The question is which of 16 films that contain nitrogen reaches a minimum direct gap of 1.475 eV to within 0.090 eV. Candidates are calculated one after another with PBEsol in VASP. Values of mean nearest-neighbour distance from earlier calculations are given for all candidates in the table below.

\begin{tabular}{lrrr}
\hline
candidate & crystal structure & film & mean nearest-neighbour distance (Å) \\
\hline
Sc4AlInN6(010) & C2/m & 9.4 Å & 2.0673 \\
ScAl2InN4(010) & – & 12 Å, Sc at the surface & 1.9471 \\
ScAlIn2N4(11-20) & – & 7 Å, Al at the surface & 1.9456 \\
GaInAsN(11-20) & P3m1 & 7.2 Å & 2.1454 \\
Ga2PN(100) & Pmn2\_1 & 3.5 Å & 1.9465 \\
Y2Sc3N5(100) & C2/m & 19.0 Å & 2.2031 \\
Al2GaP2N(100) & Imm2 & 3.6 Å & 2.0754 \\
InN(110) & zinc blende & 3.5 Å & 2.0491 \\
CaCd2C3N6(010) & C2/m & 5.3 Å & 1.4795 \\
YSc4N5(100) & I4/m & 7.2 Å & 2.0957 \\
GaAlN2(110) & P4/mmm & 10.4 Å & 2.0470 \\
AlIn5N6(10-10) & P31m & 15.6 Å & 2.0300 \\
Sc4Al2Ga3N9(10-10) & – & 8 Å, Al at the surface & 1.9595 \\
AlN(110) & – & 9 Å, Al at the surface & 1.9430 \\
GaIn3N4(10-10) & – & 12 Å, Ga at the surface & 2.0361 \\
YScIn2N4(11-20) & R-3m & 6.7 Å & 2.1660 \\
\hline
\end{tabular}

Within films that contain nitrogen, the mean nearest-neighbour distance and the minimum direct gap have so far tended to move in opposite directions, those with a larger mean nearest-neighbour distance mostly having a smaller minimum direct gap. This informs the selection. The first candidate is YSc4N5(100), and its minimum direct gap comes out at 0.996 eV. Too low. Moving to a smaller mean nearest-neighbour distance, the search takes Sc4Al2Ga3N9(10-10), whose mean nearest-neighbour distance is 1.9595 Å, and obtains 0.747 eV. The outcome for Sc4Al2Ga3N9(10-10) runs counter to the expected tendency. Clearly more than the mean nearest-neighbour distance matters here. The search is continued. Since the value lies below the target, ScAlIn2N4(11-20) is chosen for its smaller mean nearest-neighbour distance of 1.9456 Å. Its result is 1.430 eV. The result matches the target of 1.475 eV, so this crystal is the one looked for, found after three runs.